Which of 13 crystals of three elements had a Debye temperature of 382 K, within 10 K? We calculated one candidate after another with SOGGA in VASP. Each candidate's volume per atom, taken from earlier calculations, is given in the table.

| candidate | structure | volume per atom (Å³) |
|---|---|---|
| Ti2Co3Ir3 | R-3m | 12.7 |
| Lu4SeS3 | Pm-3m | 19.2 |
| GaAgSe2 | I-42d | 24.0 |
| LaScO3 | P-6m2 | 18.2 |
| CaCuBi | P6_3mc | 22.7 |
| Ga6As5N | P31m | 20.1 |
| Mg3BeSe4 | P-43m | 23.4 |
| AgInTe2 | I-42d | 32.6 |
| Y3AlO6 | R3 | 12.4 |
| YAl3O6 | R3 | 9.6 |
| MgBe3Se4 | P-43m | 18.9 |
| Hg2SeS | Cm | 26.9 |
| CaCuBi | Pnma | 22.8 |

For crystals of three elements, a larger volume per atom had mostly come with a lower Debye temperature in earlier results, so the search followed that trend.

1. For the first candidate, Ti2Co3Ir3, the Debye temperature came out as 471 K.
2. The result was above the target, so LaScO3 came next, at a larger volume per atom of 18.2 Å³. It gave 381 K.

The target of 382 K was met by LaScO3, which gave 381 K.